The aim was to find the thickness of a film with (001) faces for which TaB (Cmcm) has a work function of 3.651 eV, to a tolerance of 0.010 eV. Calculations were carried out with PBE in CP2K. Prior to these calculations, all structures were relaxed with PBEsol. Runs are available at 4.7, 6.3, 7.9 and 9.4 Å and at no other settings.

An initial calculation at 7.9 Å returned 3.616 eV. With the value too low and only one run available, the direction was uncertain, so a second calculation was carried out at 6.3 Å. It gave 3.646 eV. The result is within the tolerance, and no further runs were needed. In total the search took two runs.